For ScInN2 (R-3m), we look for the biaxial strain in the (10-10) plane that gives a minimum direct gap of 2.747 eV, accepting a deviation of 0.030 eV. The runs are done with FLEUR MaX-R8.1 at the PW91 level. Before these calculations, all structures were relaxed with PBEsol. No settings other than -2.4, -1.2, 0, +1.2 and +2.4 % can be used for a run.

Run 1 is made at 0 %. Result: 2.582 eV.
The value is below the target. A single run does not show the direction, so we try +2.4 % next and obtain 2.156 eV.
A straight line through the last two runs reaches the target at about −0.9 %. The nearest available setting is −1.2 %, which gives 2.683 eV.
The direction was right, but the step was too short. The next run is at −2.4 %, further on. It gives 2.752 eV.
This lies within the tolerance around the target of 2.747 eV, so the search ends after four runs.

Below, the runs described in this section are listed in the order in which they were done.

```
strain (%)  minimum direct gap (eV)
0                             2.582
2.4                           2.156
−1.2                          2.683
−2.4                          2.752
```